Calculations with WC in GPAW are used to find the biaxial strain in the (0001) plane at which the minimum direct gap of MgCd2S3 (P3m1) comes to 1.261 eV, within 0.010 eV. The structures themselves come from an earlier relaxation with PBEsol. The available runs cover 0, +1.2, +2.4 and +3.6 % and nothing in between.

A first run at 0 % returns 1.456 eV. An extreme setting was tried first, and the result was too high. The settings on the far side of it do not exist, so the search turns to +1.2 %. This run gives 1.446 eV. Since the last step helped but fell short, the next run is at +2.4 %, further in the same direction. It returns 1.374 eV. A linear estimate from the last two results points to about +4.3 %. We run the nearest available setting, +3.6 %, and get 1.263 eV. The value meets the target of 1.261 eV within the tolerance. The search is complete after four runs.